### Searching crystals that contain nitrogen for a given minimum direct gap

The workflow calculates the minimum direct gap of 16 crystals that contain nitrogen, one at a time. It stops when a result lies within 0.10 eV of 4.32 eV. The calculations use LDA in VASP. Structure relaxation was done in a separate step with r2SCAN. For all candidates, the mean atomic mass is known in advance. It is listed in the following table.

\begin{tabular}{lrr}
\hline
candidate & structure & mean atomic mass (u) \\
\hline
AlGa3In2N6 & P31m & 45.82 \\
ScAl5N6 & P3m1 & 21.99 \\
GeSnN2 & Ima2 & 54.84 \\
Sc4InN5 & Immm & 36.47 \\
CuCNO & Cm & 26.39 \\
SiC2N4 & Pn-3m & 15.45 \\
Sc3Si2N3O4 & I-4m2 & 24.75 \\
Sc3InN4 & P2\_1/m & 38.21 \\
Si3N4 & P6\_3/m & 20.04 \\
CuAg2C3S3N3 & Cm & 37.79 \\
Al4GaN5 & R-3m & 24.77 \\
GaIn4N5 & R-3m & 59.90 \\
GaAlN2 & P3m1 & 31.18 \\
MgSiN2 & R-3m & 20.10 \\
Hf3Si3N8 & R3 & 52.27 \\
ScInN2 & C2/m & 46.95 \\
\hline
\end{tabular}

Earlier results for crystals that contain nitrogen show that those with a higher mean atomic mass mostly have a smaller minimum direct gap. This guides the choice of candidates.

CuAg2C3S3N3 is calculated first. It gives 2.19 eV. The value falls short of the target. A crystal with a lower mean atomic mass is chosen next: SiC2N4, at 15.45 u. It gives 4.24 eV. This crystal meets the tolerance. The search among candidates is complete.